At which pressure does the density of Mg (hcp) reach 2.09 g/cm³, within 0.01 g/cm³? Calculations with r2SCAN in VASP 6.6.1 are used to answer this. Calculations are available at 0, 2, 4 and 8 GPa and at no other settings.

We begin at 0 GPa, where the calculation yields 1.80 g/cm³.

With the current result too low, the next step follows from the fact that pressure raises the density. That step is 4 GPa, and its value is 1.96 g/cm³.

Fitting a straight line to the last two runs gives an estimate of about 7.2 GPa for the target. With 8 GPa as the nearest available setting, the result is 2.09 g/cm³.

With this result inside the tolerance, the search stops here, having taken three runs.